## Finding the biaxial strain in its plane that gives SnSe2 (single layer) the wanted electron affinity

So here's the problem: for SnSe2 (single layer), what biaxial strain in its plane gives an electron affinity of 5.248 eV, to within 0.005 eV? We'll work it out with PBE calculations in GPAW 26.7.0. We can only run the calculation at a fixed set of settings, namely 0, +0.5, +1 and +2 %.

We start at +1 % and get 5.296 eV. We're above the target, and from one run we can't see which way to go. The next run, at +2 %, gives 5.343 eV. If we draw a straight line through the last two runs, it reaches the target at about -0.02 %. The nearest setting we can use is 0 %, and that gives 5.246 eV. That is within the tolerance, so the search ends here, after three runs.